Picking from crystals of space group Cm a crystal with the right minimum optical phonon frequency

To find a crystal with a minimum optical phonon frequency of 29 cm⁻¹ (within 5 cm⁻¹) among 14 crystals of space group Cm, I ran PET-OMAD-S calculations in UPET 0.3.1, one candidate after another.

For each candidate, the bulk modulus is known from earlier work, and I've listed it below.

| candidate | bulk modulus (GPa) |
|---|---|
| In3SbAsP | 52.2 |
| TaMoSi2Ge2 | 171.5 |
| Ta5WN6 | 307.6 |
| Ga3In3As2P4 | 65.2 |
| InB7As3P5 | 128.9 |
| Pt3W2Ge | 269.9 |
| Ga3In3Sb5N | 51.5 |
| TaNbN | 248.4 |
| In6SbAs3P2 | 53.9 |
| TaW2Si3 | 215.1 |
| ZnCd6S7 | 61.4 |
| GaB2SbN2 | 58.3 |
| BeCd4Te3Se2 | 46.6 |
| AlIn4P5 | 68.2 |

Earlier results for crystals of space group Cm show that those with a higher bulk modulus mostly have a higher minimum optical phonon frequency, and I used that to guide the choice.

1. I started with TaMoSi2Ge2, which came out at 146 cm⁻¹.
2. Being above the target, this pointed towards a lower bulk modulus, so I took BeCd4Te3Se2 next, with a bulk modulus of 46.6 GPa, and got 29 cm⁻¹.

This crystal fits the target, so no further candidates needed checking.